At which shear strain between [1-100] and [11-20] does the band gap of ZnS (P3m1) reach 1.83 eV? We allow a tolerance of 0.01 eV and find the answer with PBE calculations in ABINIT 10.8.3. Before we look for an answer, keep in mind that calculations can only be run at a fixed set of settings, namely 0, +2.25, +4.5 and +6.75 %.

Our first calculation is at 0 %, and the result is 2.01 eV.

With +4.5 %, the next run gives 1.90 eV. We chose this setting because the first run, made at one end of the range, gave a value that was too high, which leaves only the settings on one side.

A linear estimate from the last two runs puts the target at about +7.4 %. The nearest setting we can use is +6.75 %, which gives 1.83 eV.

This meets the target: at +6.75 %, the value is 1.83 eV, close enough to 1.83 eV. That took three runs.

To keep track of the steps, all runs are collected here in the order they were carried out.

```
strain (%)  band gap (eV)
0                    2.01
4.5                  1.90
6.75                 1.83
```